A target minimum direct gap among crystals of space group Amm2

There are 12 crystals of space group Amm2 to choose from. We want a minimum direct gap of 0.543 eV, with a tolerance of 0.070 eV. SIESTA 5.4.2 computes one candidate at a time with LDA. The formation energy of every candidate is known from earlier calculations. It is shown below.

| candidate | formation energy (eV/atom) |
|---|---|
| Si7Ge | 0.0046 |
| MgZnGe4O10 | -2.0946 |
| MgPb5Se2S4 | -0.6758 |
| Na3TaNb2O9 | -2.9458 |
| Ga4As3P | -0.3436 |
| Mg7ZnTe2Se6 | -1.0470 |
| Mg7PbTe2Se6 | -1.0025 |
| SiGe7 | 0.1068 |
| MgZn3Se2S2 | -0.9212 |
| MgZnSn4O10 | -2.0802 |
| MgZn3O4 | -2.0361 |
| BaZr2PbO6 | -3.3465 |

Among crystals of space group Amm2, a higher formation energy mostly goes with a smaller minimum direct gap. Earlier results show this. We use it to pick the next candidate.

1. The first candidate is MgZn3O4. Its minimum direct gap comes out as 1.524 eV.
2. The value is too high. We choose MgZn3Se2S2, whose formation energy is higher, at -0.9212 eV/atom. It returns 1.864 eV.
3. The value for MgZn3Se2S2 moved further from the target. The tendency with formation energy does not hold here. The search proceeds. Being too high, this points towards a higher formation energy. The candidate SiGe7, with a formation energy of 0.1068 eV/atom, gives 0.172 eV.
4. A linear estimate asks for a formation energy of about -0.1186 eV/atom. Of the remaining crystals, Si7Ge is nearest, with 0.0046 eV/atom. This gives 0.540 eV.

This crystal fits. The search is complete after four runs.